At what pressure does the mean nearest-neighbour distance of InBSb2 (P3m1) reach 2.379 Å, within 0.003 Å? To be settled by PBEsol calculations in SIESTA. We are restricted to 0, 1.5, 3, 4.5 and 6 GPa. Any other setting cannot be run.

First run at 0 GPa: 2.446 Å. As the value is too high and pressure usually brings the atoms closer together, the search moves to 1.5 GPa. This gives 2.429 Å.

The last two runs, joined by a straight line, meet the target at roughly 5.9 GPa. Using 6 GPa, the nearest available, gives 2.379 Å. That meets the target of 2.379 Å within tolerance. No further runs needed.